The aim was to identify the biaxial strain in the (0001) plane at which SiGe (R-3m) has a volume per atom of 21.555 Å³, within 0.030 Å³. To this end, PET-MAD-S 1.6 calculations were carried out with UPET 0.3.1. The available settings are restricted to -1, -0.5, 0, +0.5 and +1 %.

At -1 %, a value of 21.072 Å³ was obtained. The value obtained so far was too low. Since stretching a crystal usually gives it more volume, the search moved to -0.5 %, which gave 21.232 Å³. A linear estimate based on the last two results places the target near +0.51 %. The closest available setting is +0.5 %, at which 21.554 Å³ was obtained. The deviation from the target of 21.555 Å³ is smaller than the tolerance, and the search was stopped at this point.

All runs described above are listed in the following table in the order in which they were performed.

| strain (%) | volume per atom (Å³) |
|---|---|
| -1 | 21.072 |
| -0.5 | 21.232 |
| 0.5 | 21.554 |